The question here is which biaxial strain in the (0001) plane sets the minimum direct gap of CuRhO2 (R-3m) to 1.068 eV, within 0.005 eV, and we answer it with optB88-vdW calculations in CP2K. Only the settings -0.8, 0, +0.8 and +1.6 % are open to calculation.

A first calculation at 0 % gives 1.035 eV. The result falls short of the target, but one run alone does not indicate the direction. A second run at −0.8 % gives 1.001 eV.

The last two runs, joined by a straight line, point to about +0.78 %. At +0.8 %, the nearest available setting, the result is 1.068 eV. This is close enough to the target of 1.068 eV, which ends the search after three runs.